Pressure needed to reach a target mean nearest-neighbour distance in AlNi (CsCl type)

For AlNi (CsCl type), the question is which pressure gives a mean nearest-neighbour distance of 2.4576 Å, within 0.0010 Å. Calculations with PBEsol, run in VASP 6.6.1, are used to answer it. The data set covers the settings 0, 1.5, 3 and 4.5 GPa and no others.

The first run, at 0 GPa, gives 2.4785 Å.

The value so far is too high. Since pressure usually brings the atoms closer together, the next setting to try is 3 GPa, which gives 2.4648 Å.

Drawing a straight line through the last two points gives about 4.6 GPa for the target. The nearest setting we can use is 4.5 GPa. It gives 2.4583 Å.

This is close enough to 2.4576 Å to stop, after three runs in total.